The task is to find the biaxial strain in the (10-10) plane at which the density of InGaZnO4 (R3m) reaches 6.27 g/cm³, within 0.01 g/cm³. Calculations with PBEsol in VASP 6.6.1 answer it. Only 0, +0.5, +1 and +1.5 % can be used. Other settings are not available for runs.

The opening run uses 0 %. It yields 6.36 g/cm³. The value so far is too high. It is known that stretching a crystal usually lowers its density. The next setting is therefore +1 %. It gives 6.30 g/cm³. The last two runs define a straight line. It meets the target near +1.50 %. The run is made at +1.5 %, the nearest setting, and gives 6.27 g/cm³. The result meets the target of 6.27 g/cm³ within the tolerance. The search stops after three runs.